Among 14 crystals that contain rhenium, one with a formation energy of -2.865 eV/atom is sought. The tolerance is 0.100 eV/atom. Candidates are calculated one after the other with r2SCAN+D3(BJ) in the unnamed code. Each candidate already has a calculated volume per atom. The values are as follows.

```
candidate   structure  volume per atom (Å³)
TiReMo2S8        Pmm2                  17.8
ReMo3Se2S6         Cm                  18.5
ReTe2            Pnma                  25.2
ReWS4           P-6m2                  18.0
Sc2ReO5          P4/n                  10.9
Y2ReO5           P4/n                  12.5
ReW2MoS8         P3m1                  17.9
TiReWMoS8        Pmm2                  17.8
ReMoS4          P-6m2                  17.9
Nb3ReSe8           Cm                  21.5
La2ReO5          P4/n                  14.5
NbReS4          P-6m2                  18.5
ReW2MoS8           Pm                  17.9
ReTeS             R3m                  20.6
```

The candidates are crystals that contain rhenium. For such crystals that contain rhenium, earlier results link a larger volume per atom with a higher formation energy in most cases. The choice relies on this link.

First candidate: TiReWMoS8. The calculation gives -0.968 eV/atom. Too high. The next pick is Sc2ReO5, whose volume per atom is smaller, at 10.9 Å³. The result is -2.925 eV/atom. The match is found. The search ends here, after two runs.